The goal is to find, among 11 crystals that contain gallium, a crystal with a band gap of 2.7 eV. A deviation of 0.1 eV is accepted. The band gap of each candidate is computed separately with HSE06 in VASP. The crystal structures were relaxed beforehand with r2SCAN. The following table gives the mean atomic mass of all candidates. These values were available before the search.

| candidate | mean atomic mass (u) |
|---|---|
| YGa3Cu4O8 (C2/m) | 43 |
| Al3GaSb4 (Pmm2) | 80 |
| AlGaInAs3 (I4mm) | 73 |
| ScGa2InSe6 (P-3m1) | 77 |
| LiGaTe2 (I4/mcm) | 83 |
| ScNb2GaO8 (C222) | 36 |
| GaInH6N2F6 (Cm) | 21 |
| Sc4AlGa2BN8 (P1) | 29 |
| Al2Ga2SbP3 (Amm2) | 51 |
| BaGaGeF (P4/nmm) | 75 |
| YSc2GaN4 (Pmmm) | 38 |

Among crystals that contain gallium, a higher mean atomic mass mostly goes with a smaller band gap. The search uses this rule to choose the next candidate.

Candidate one is GaInH6N2F6. Its calculated band gap is 6.8 eV. The result exceeds the target. So we choose AlGaInAs3, whose mean atomic mass is higher at 73 u. Its result is 0.0 eV. The target is estimated at a mean atomic mass of about 52 u by a straight line through the last two points, and Al2Ga2SbP3, with 51 u, is the closest remaining choice. It gives 0.9 eV. The result falls short of the target. So we choose Sc4AlGa2BN8, whose mean atomic mass is lower at 29 u. Its result is 2.7 eV. This matches the target of 2.7 eV within the tolerance. It is the crystal that was sought.